We determine the pressure at which the mean nearest-neighbour distance of GeSn (zinc blende) reaches 2.5987 Å to within 0.0030 Å, using LDA calculations in CP2K. The settings considered here are limited to 0, 1, 2 and 4 GPa.

Starting at 0 GPa, we obtain 2.6060 Å.

The present value is too high. Because pressure usually brings the atoms closer together, the appropriate next setting is 1 GPa, and this yields 2.5911 Å. The search terminates without success. The settings 0 GPa and 1 GPa, which are neighbours in the available range, bracket 2.5987 Å without either meeting the tolerance. Of these, 0 GPa comes closest, with 2.6060 Å, and linear interpolation suggests approximately 0.5 GPa.